# The mean nearest-neighbour distance of ZrNbGe2O8 (P-4m2) as a function of pressure

For ZrNbGe2O8 (P-4m2), we search for the pressure that gives a mean nearest-neighbour distance of 1.940 Å within 0.001 Å. The runs use PBEsol in VASP. Calculations are available only at 0, 1.5, 3, 4.5 and 6 GPa.

Run one uses 0 GPa and gives 1.947 Å. The value so far is too high. Since pressure usually brings the atoms closer together, the next run uses 3 GPa. It gives 1.942 Å. Drawing a straight line through the last two results points to about 4.2 GPa. At the nearest setting, 4.5 GPa, the result is 1.940 Å. The target is reached within the tolerance. In total, three runs were made.